Identifying a crystal with a specified substitution energy among arsenic-doped crystals that contain oxygen

We looked for a substitution energy of 6.253 eV, within 0.200 eV, among 9 arsenic-doped crystals that contain oxygen. One candidate at a time was calculated with PBE in VASP 6.6.1. Previous calculations give the change in volume per atom of all candidates. They are summarised in the table that follows.

| candidate | crystal structure | defect | change in volume (%) |
|---|---|---|---|
| Li8S3O | Pm-3m | As-doped, cell of 48 atoms | 4.96 |
| Y2O3 | P-3m1 | As-doped, +1% biaxial strain in the (0001) plane, cell of 30 atoms | 3.59 |
| SiGe3O8 | Cmmm | As-doped, cell of 24 atoms | 35.77 |
| Ag2O | P4_2/nnm | As-doped, −1.6% biaxial strain in the (001) plane, cell of 24 atoms | 5.96 |
| Ba3Zn3P2TeO14 | P321 | As-doped, cell of 46 atoms | 1.26 |
| LaClO | P4/nmm | As-doped, cell of 24 atoms | 7.25 |
| TaNbO5 | Pmn2_1 | As-doped, cell of 28 atoms | 8.65 |
| Li2TaNbO6 | R3 | As-doped, cell of 40 atoms | 7.80 |
| La2SeO2 | P-3m1 | As-doped, cell of 30 atoms | 0.43 |

In earlier results for arsenic-doped crystals that contain oxygen, crystals whose change in volume per atom is larger mostly have a higher substitution energy. We rely on this trend when selecting candidates. As-doped Li8S3O was calculated first and gave a substitution energy of 4.198 eV. To raise the result, the next candidate needed a larger change in volume per atom. As-doped TaNbO5, with 8.65 %, gave 6.566 eV. The last two results define a straight line that reaches the target at a change in volume per atom of about 8.16 %. The nearest remaining candidate, As-doped Li2TaNbO6 with 7.80 %, gave 6.333 eV. It is therefore the crystal that was looked for. The search required three runs.